# Step by step: setting the strain normal to the plane of BaSnO3 (cubic perovskite) with the biaxial strain in the (111) plane

Our goal is a strain normal to the plane of -0.85 % for BaSnO3 (cubic perovskite), within 0.10 %, and the setting we can change is the biaxial strain in the (111) plane. We find it by running PET-OMAD-S calculations in UPET 0.3.1. Only the following settings are open to us for calculations: -2, -1, +1 and +2 %. Any answer must come from one of these.

As a starting point we choose -2 %, and the calculation gives 1.37 %. The value so far is too high. We know that a crystal that is stretched in a plane usually gets thinner across it, so the next setting should lie on the side this points to. We try -1 %, which gives 0.65 %. A linear estimate from the last two runs puts the target at about +1.1 %. The nearest setting we can use is +1 %, which gives -0.60 %. We moved in the right direction, but not far enough. So we go on to +2 % and get -1.15 %. The search stops here with no match. A straight line between the results for +1 % and +2 % reaches -0.85 % at about +1.5 %, but those two neighbouring settings are the nearest we can use, and neither result is within the tolerance. The closer one is +1 %, at -0.60 %.